## Finding the pressure that gives TiCu (P4/nmm) a chosen mean nearest-neighbour distance

At which pressure does the mean nearest-neighbour distance of TiCu (P4/nmm) reach 2.541 Å, within 0.004 Å? Calculations with PBEsol in GPAW answer this. Only a discrete set of settings can be examined here, namely 0, 5, 10, 15 and 20 GPa.

Starting at 0 GPa, we find 2.569 Å. It helps here to recall that pressure usually brings the atoms closer together. The value obtained so far is too high, so the next run uses 5 GPa, on the side this indicates, and yields 2.542 Å. The result meets the target of 2.541 Å within the tolerance, which ends the search after two runs.